Which biaxial strain in the (100) plane gives Ga3As2P (Pmm2) the wanted mean nearest-neighbour distance

Which biaxial strain in the (100) plane puts the mean nearest-neighbour distance of Ga3As2P (Pmm2) at 2.4494 Å, allowing 0.0020 Å either way? Runs with PET-OMat-S in UPET provide the answer. The calculations could be run only at 0, +1, +2 and +3 %.

A first run at 0 % returns 2.4341 Å.

So far the value is too low. Physics tells us that stretching a crystal usually moves its atoms apart. That points the search toward +1 %. The run there gives 2.4456 Å.

The step helped, but it fell short. We go further, to +2 %. There the value is 2.4558 Å.

Here the search comes up empty. The target of 2.4494 Å falls between the results of the neighbouring settings +1 % and +2 %. Neither one is close enough. +1 % comes nearest, with 2.4456 Å. Interpolating in a straight line suggests the target would be reached at about +1.4 %.